## How I found the biaxial strain in its plane for a chosen electron affinity in GeSe (single layer)

Here the goal is an electron affinity of 3.42 eV for GeSe (single layer), to within 0.01 eV, by adjusting the biaxial strain in its plane. I did the calculations with PBEsol in GPAW. The only settings I can do runs at are -3, -1.5, 0, +1.5 and +3 %.

At 0 % the first calculation gives 3.44 eV. The value is above the target, and with a single point I can't tell the direction, so I tried +3 % next, which gives 3.64 eV. Wrong direction. Going to -1.5 %, on the other side, gives 3.42 eV. That meets the target within the tolerance, after three runs.